### Matching a target shear modulus within crystals of space group I-4m2

Aim: among 13 crystals of space group I-4m2, find one with a shear modulus of 40 GPa, within 2 GPa. Candidates are calculated one by one with PBEsol in Quantum ESPRESSO 7.5.

Each candidate's mean nearest-neighbour distance, taken from earlier calculations:

```
candidate	mean nearest-neighbour distance (Å)
AlGa2N3	1.9214
AlGa2SbAs2	2.4990
AlGa2P3	2.3591
AlIn4As5	2.5860
ZnHg2Te3	2.7354
Al3Sb2As	2.5766
AlIn2P3	2.4588
AlGa2As3	2.4527
Ga2BP3	2.1897
Al2GaAs3	2.4563
PdSiGe	2.5961
Zn5TeSe2S2	2.4079
AlGa2PN2	2.0175
```

For crystals of space group I-4m2, earlier results suggest that the shear modulus is mostly lower where the mean nearest-neighbour distance is larger, so the choice follows the mean nearest-neighbour distance. First up is AlGa2N3, at 109 GPa. This is too high. The next candidate should have a larger mean nearest-neighbour distance. Al3Sb2As, at 2.5766 Å, gives 32 GPa. A straight line through the last two results puts the target at a mean nearest-neighbour distance of about 2.5085 Å. Of those left, AlGa2SbAs2 comes nearest (2.4990 Å) and gives 37 GPa. A straight line through the two latest results reaches the target at a mean nearest-neighbour distance of about 2.4524 Å. Next is AlGa2As3, the closest left at 2.4527 Å, giving 42 GPa. This crystal is the one the search was looking for.